**Searching crystals of space group Im-3 for a given maximum zone-centre phonon frequency without LO shift**

Task: among 15 crystals of space group Im-3, find one with a maximum zone-centre phonon frequency without LO shift of 558.3 cm⁻¹, within 20.0 cm⁻¹. The maximum zone-centre phonon frequency without LO shift is calculated one candidate at a time with MACE-MPA-0 in MACE. Each candidate comes with a known mean atomic mass, as follows:

```
candidate    mean atomic mass (u)
SrCu7O12                    36.22
EuRu4P12                    54.58
CeRu4P12                    53.89
MgV4Mn3O12                  29.24
CaCu3Os4O12                 59.18
SrV4Mn3O12                  32.41
Zr4Zn3SnO12                 43.59
TaAl12                      38.83
YOs4P12                     71.85
V4Mn3PbO12                  38.39
NbAl12                      32.05
Mg3Hf4SnO12                 54.88
Hf4Cd3SnO12                 68.09
Hf4Zn3SnO12                 61.04
Hf4Hg3SnO12                 81.32
```

Among crystals of space group Im-3, those with a higher mean atomic mass mostly have a higher maximum zone-centre phonon frequency without LO shift, according to earlier results. The choice follows that.

A first run on Hf4Hg3SnO12 returns a maximum zone-centre phonon frequency without LO shift of 711.6 cm⁻¹. Too high. A crystal with a lower mean atomic mass comes next: Hf4Cd3SnO12, at 68.09 u. It gives 730.6 cm⁻¹. Against the tendency, Hf4Cd3SnO12 landed further from the target. Clearly mean atomic mass alone does not decide. To bring the value down, the next candidate has a lower mean atomic mass: CeRu4P12 (53.89 u). It returns 411.5 cm⁻¹. The last two points suggest, on a straight line, a mean atomic mass of about 60.42 u. With 61.04 u, Hf4Zn3SnO12 is the closest remaining choice, giving 718.3 cm⁻¹. A straight line through the last two results puts the target at a mean atomic mass of about 57.31 u. Closest among those left is CaCu3Os4O12 (59.18 u), which gives 549.3 cm⁻¹. With this result, the crystal sought is identified.